Which of 14 films that contain phosphorus has an electron affinity of 4.561 eV, within 0.080 eV? To answer this, we calculate the electron affinity with vdW-DF-cx in SIESTA 5.4.2, one candidate at a time. Before these calculations, the structures had been relaxed with another method, PBEsol.

For each candidate, the band gap is known from earlier calculations:

| candidate | crystal structure | film | band gap (eV) |
|---|---|---|---|
| Al3As2P(11-20) | P3m1 | 5.9 Å | 0.27 |
| Ga2PN(11-20) | R3m | 3.5 Å | 2.45 |
| Ga3AsPN(010) | Cm | 5.5 Å | 0.65 |
| Al2AsP(11-20) | R3m | 7.9 Å | 1.23 |
| AlIn4As3P2(100) | I-4m2 | 6.3 Å | 0.37 |
| BPC2(110) | P222_1 | 5.7 Å | 0.21 |
| B2PN(11-20) | R3m | 5.8 Å | 1.14 |
| AlGa4P5(11-20) | R3m | 5.8 Å | 0.36 |
| TaPO5(100) | P4/nmm | 9.7 Å | 2.47 |
| BaLi4P2(110) | I4_1/amd | 6.6 Å | 1.17 |
| Al2GaInP4(010) | Cm | 9.8 Å | 0.99 |
| Mg2Be4P3N(010) | Cm | 7.0 Å | 1.45 |
| Mg3P2(11-20) | P-3m1 | 6.2 Å | 0.75 |
| Ga3AsP2(100) | Cmc2_1 | 17.5 Å | 1.27 |

Since earlier results for films that contain phosphorus show that a larger band gap mostly goes with a smaller electron affinity, we can use the band gap to guide the choice.

Our first choice is Mg3P2(11-20), and its electron affinity turns out to be 3.760 eV. As the value falls short of the target, a crystal with a smaller band gap is chosen next. This is Al3As2P(11-20), at 0.27 eV, and the result is 5.027 eV. A straight line through the last two results puts the target at a band gap of about 0.45 eV. Of the remaining candidates, AlIn4As3P2(100) comes nearest, with 0.37 eV, and gives 4.647 eV. Too high. Ga3AsPN(010), with a larger band gap of 0.65 eV, comes next. It yields 4.584 eV. That is close enough to 4.561 eV, and the search ends with this crystal.